### Finding the thickness of a film with (100) faces at which Zn2CdSeS2 (I-4m2) reaches a target electron affinity

Here is how I found the thickness of a film with (100) faces at which Zn2CdSeS2 (I-4m2) has an electron affinity of 4.249 eV, to within 0.030 eV. All runs were done with LDA in CP2K. The crystal structures themselves had been relaxed beforehand with r2SCAN. Runs are possible only at 4, 5.9, 7.9 and 9.9 Å, so that is the set of settings to choose from.

The first setting was 5.9 Å, with a result of 4.077 eV. It was too low, and without a second point I had no idea which way to go, so I ran 4 Å as well, giving 3.717 eV. Since the last step made things worse, I went to 7.9 Å on the other side instead, where the result was 4.190 eV. This was in the right direction but still short, so I continued to 9.9 Å and got 4.266 eV. Since this lies within the tolerance, the search was complete after four runs.